Finding the strain along [100] under uniaxial stress that gives Zn2SeS (Cm) a target transverse strain

The question here is which strain along [100] under uniaxial stress brings the transverse strain of Zn2SeS (Cm) to 0.28 % within 0.03 %, and we address it with MACE-MPA-0 in MACE. Runs were possible at -1, -0.5, +0.5 and +1 % and at no other settings, which limits the question to these points.

The search opens with a run at +1 %, which gives -0.29 %. The value so far was too low. Because a crystal that is stretched in one direction usually shrinks across it, the next run used -0.5 %, which gave 0.15 %.

From the last two runs, a linear estimate puts the target at roughly -0.94 %. At -1 %, the closest setting available, the result is 0.29 %. The result falls within the tolerance, which ends the search after three runs.